**The mean nearest-neighbour distance of TaAl3 (I4/mmm) as a function of the biaxial strain in the (001) plane**

A search was made for the biaxial strain in the (001) plane at which the mean nearest-neighbour distance of TaAl3 (I4/mmm) equals 2.743 Å to within 0.005 Å, using SCAN as implemented in VASP 6.6.1. Only the settings -1, 0, +1 and +2 % can be examined, as the runs are restricted to these values.

A first run at +1 % produces 2.730 Å. Because stretching a crystal usually moves its atoms apart, a result that is too low points to the side of the range where +2 % lies, and the run at that setting gave 2.757 Å. The neighbouring settings +1 % and +2 % enclose the target of 2.743 Å, yet both results miss it by more than the tolerance. The best available choice is therefore +1 %, which gives 2.730 Å. A straight line between the two results meets the target near +1.5 %.